In this part I wanted to find out at which biaxial strain in its plane the minimum optical phonon frequency of SnSe (single layer) reaches 46.43 cm⁻¹, within 0.30 cm⁻¹. To answer this I ran calculations with PET-OMat-S in UPET. Only -2, -1, 0, +1 and +2 % could be used as settings in my runs.

My first run, at −2 %, gave 15.62 cm⁻¹. Since I had started at one end of the range and the result was too low, I could only move in one direction. I chose −1 % next, and it gave 45.11 cm⁻¹. I had moved in the right direction but was still short of the target, so my next run was at +1 %, further along. The result was 47.17 cm⁻¹. From a linear estimate based on the last two runs, the target should be at about +0.3 %. I ran the closest available setting, 0 %, and got 46.41 cm⁻¹. Since this lies within the tolerance, I took it as the final result and stopped.